### Determination of the strain along [1-100] under uniaxial stress at which Mg8SeS7 (P3m1) attains a target transverse strain

The aim was to find the strain along [1-100] under uniaxial stress for which the transverse strain of Mg8SeS7 (P3m1) equals -0.178 % to within 0.030 %. To this end, SevenNet-l3i5 calculations were run with SevenNet. No runs can be carried out except at -1, -0.5, +0.5 and +1 %.

The first run, at -0.5 %, gave 0.169 %.

A value that is too high has been obtained up to this point. Since a crystal that is stretched in one direction usually shrinks across it, the setting +0.5 % is selected next, and the result is -0.169 %.

The tolerance is met, and the search is concluded with two runs in total.